### Maximum atomic spin moment of ZrVSe2S2 (P-3m1) as a function of pressure

Problem: at which pressure does the maximum atomic spin moment of ZrVSe2S2 (P-3m1) reach 0.981 μB, within 0.010 μB? Calculations with rev-vdW-DF2 in VASP answer this. The set of settings for which results can be obtained is limited to 0, 1, 2 and 3 GPa.

The search begins at 0 GPa, where the value is 1.093 μB.

The first run, made at the end of the available range, gave too high a value. This leaves the settings on one side only. Of these, 1 GPa is next, and it yields 1.057 μB.

From the last two runs, a straight line puts the target near 3.1 GPa. Taking the closest setting, 3 GPa, gives 0.947 μB.

Fitting a straight line to the last two runs gives roughly 2.4 GPa. The closest setting is 2 GPa, where the value is 1.014 μB.

Result: no setting is within the tolerance. The target 0.981 μB is bracketed by the neighbours 2 GPa and 3 GPa, but both miss it. Closest: 2 GPa, with 1.014 μB. Linear estimate for the target: about 2.5 GPa.